### Biaxial strain in the (001) plane as a control on the in-plane stress of NiPd2PtSi4 (Pm)

At which biaxial strain in the (001) plane would the in-plane stress of NiPd2PtSi4 (Pm) come to 2.23 GPa, within 0.20 GPa? We answered this with SevenNet-l3i5 runs in SevenNet. The search was limited to the settings for which runs were possible, namely -1.5, -0.75, +0.75 and +1.5 %.

Starting at -1.5 %, we obtained -2.36 GPa. +0.75 % came next and gave 1.12 GPa. It was chosen because the value had been too low and more stretching needs more tensile stress. A straight line through the last two runs reached the target at about +1.47 %. The nearest available setting was +1.5 %, which gave 2.19 GPa. This met the target of 2.23 GPa within the tolerance after three runs in total.